Choosing the pressure to tune the entropy at 298 K of Pt (fcc)

Using UPET 0.3.1 and PET-OMAD-S, we sought the pressure at which the entropy at 298 K of Pt (fcc) comes to 39.3 J/(K·mol of atoms), with a tolerance of 0.1 J/(K·mol of atoms). The calculations are limited to 0, 2.5, 5 and 10 GPa.

The first run, at 10 GPa, gives 38.2 J/(K·mol of atoms). With the first run at an extreme setting and its value too low, the search can only continue to one side. 5 GPa gives 39.3 J/(K·mol of atoms). The result is within tolerance, which ends the search after two runs.